**Adjusting the volume per atom of CuSiSb2 (P4/mmm) by pressure**

The question for CuSiSb2 (P4/mmm) is at which pressure its volume per atom reaches 18.24 Å³, within 0.06 Å³. We answer it with PET-OMAD-S calculations in UPET 0.3.1. The calculations can only be run at the following settings: 0, 2, 4 and 6 GPa.

We start at 0 GPa and obtain 19.47 Å³. Our current result is too high. We know from physics that pressure lowers the volume per atom. This points to 4 GPa as the next setting, and the calculation gives 18.62 Å³. The linear estimate from the last two runs is about 5.8 GPa. The nearest available setting is 6 GPa, and there the value is 18.27 Å³. Since this lies within the tolerance, no further runs are needed. In total the search took three runs.